Selecting one of the crystals of space group Cm that contain phosphorus by its longitudinal speed of sound

The search covers 16 crystals of space group Cm that contain phosphorus. The goal is a longitudinal speed of sound within 0.1 km/s of 5.8 km/s, computed with PET-MAD-S 1.6 in UPET for one candidate after another.

Each candidate's volume per atom is already available from earlier calculations, as shown here.

```
candidate     volume per atom (Å³)
AlIn4BAs5P                  24.133
Al4InSb2P3                  24.853
AlGa3P2N2                   15.549
Al5SbAs3P3                  22.414
In4AsP3                     26.380
Al5In2AsP6                  22.225
GaIn3P4                     24.300
Sc3GaP4                     24.606
AlGa3Sb3P                   26.689
AlGaIn3P5                   23.445
In2SbP                      29.955
AlGa2SbP2                   22.892
In5As2P3                    26.765
AlGaIn3As2P3                24.492
AlGa3Bi2SbP                 27.963
GaIn4BAs3P3                 23.193
```

Among crystals of space group Cm that contain phosphorus, a larger volume per atom has mostly gone with a lower longitudinal speed of sound in earlier results, and the search uses this.

Al4InSb2P3 is calculated first and gives 5.4 km/s. The result lies below the target. A crystal with a smaller volume per atom comes next, GaIn4BAs3P3 (23.193 Å³), and gives 4.8 km/s. GaIn4BAs3P3 goes against the rule of thumb, since its result lies further from the target. The volume per atom alone does not decide the outcome. Since the value falls short of the target, we pick Al5In2AsP6, with a smaller volume per atom of 22.225 Å³. Its result is 6.2 km/s. The last two results, joined by a straight line, point to a volume per atom of roughly 22.502 Å³. Among those left, Al5SbAs3P3 is closest at 22.414 Å³, and its result is 5.8 km/s. After four runs, Al5SbAs3P3 reaches 5.8 km/s, close enough to 5.8 km/s.